The task is to find, among 10 crystals that contain tin, one whose Fermi velocity is 1.7 ×10⁵ m/s to within 0.4 ×10⁵ m/s. Each candidate is calculated in turn with LDA in Quantum ESPRESSO. These calculations start from structures that had already been relaxed with PBEsol. The mean atomic mass is already known for every candidate, as listed below.

| candidate | structure | mean atomic mass (u) |
|---|---|---|
| AuSn | R-3m | 157.84 |
| CuAgPdSn | F-43m | 99.14 |
| InNiCuSn | F-43m | 88.94 |
| HfGe2Sn | P-4m2 | 110.61 |
| MnFeCoSn | F-43m | 72.11 |
| NiCuAuSn | F-43m | 109.48 |
| CdSnSb2 | P3m1 | 118.66 |
| TiSiSnC | Pmm2 | 51.67 |
| Au2PdSn | Heusler | 154.77 |
| AuSn | CsCl type | 157.84 |

Among crystals that contain tin, a higher mean atomic mass mostly goes with a higher Fermi velocity, according to earlier results. This helps us choose the next candidate.

1. The first candidate is NiCuAuSn, and its Fermi velocity comes out as 7.0 ×10⁵ m/s.
2. The result is above the target. The next candidate should have a lower mean atomic mass, so we take MnFeCoSn (72.11 u) and obtain 1.5 ×10⁵ m/s.

This crystal meets the requirement, and we stop here after two runs.